**Finding the pressure that gives BaHg (CsCl type) a target Fermi velocity**

Question: at which pressure does the Fermi velocity of BaHg (CsCl type) reach 6.969 ×10⁵ m/s, within 0.010 ×10⁵ m/s? Calculations with PBEsol in Quantum ESPRESSO answer it. Runs are available only at 0, 0.5, 1 and 1.5 GPa.

The first run is at 1.5 GPa. It gives 7.114 ×10⁵ m/s. Since the first value was too high and came from an end setting, the search can only move one way. It moves to 0.5 GPa, which gives 6.964 ×10⁵ m/s.

That is close enough to 6.969 ×10⁵ m/s. Search done after two runs. By interpolation between runs, the setting for exactly 6.969 ×10⁵ m/s is about 0.533 GPa.